The target is a density of 11.74 g/cm³, with a tolerance of 0.40 g/cm³. We compute candidates from 13 crystals of space group Amm2 one after the other, using PBE in SIESTA 5.4.2.

The mean atomic mass is already known for every candidate. The table lists it:

| candidate | mean atomic mass (u) |
|---|---|
| Hf3Nb5C2N6 | 69 |
| PdIr5SiGe2 | 138 |
| PdPt5SiGe2 | 139 |
| LaTaPb2O6 | 83 |
| CoAuB2 | 69 |
| GaIn3P4 | 67 |
| Zr3Ru2WSi3 | 83 |
| SrTiO3 | 37 |
| TaNb4C5 | 61 |
| MgV2SnO8 | 31 |
| W3Mo3B2P2 | 92 |
| CoNi2Pd3 | 83 |
| CaZn3O4 | 38 |

Among crystals of space group Amm2, a higher mean atomic mass mostly goes with a higher density, according to earlier results. We use this to pick the next candidate.

We begin with MgV2SnO8 and find 4.15 g/cm³.

This is too low, so we take a crystal with a higher mean atomic mass next: W3Mo3B2P2, whose mean atomic mass is 92 u. It gives 11.76 g/cm³.

The result lies within the tolerance. We take this crystal as the answer and end the search.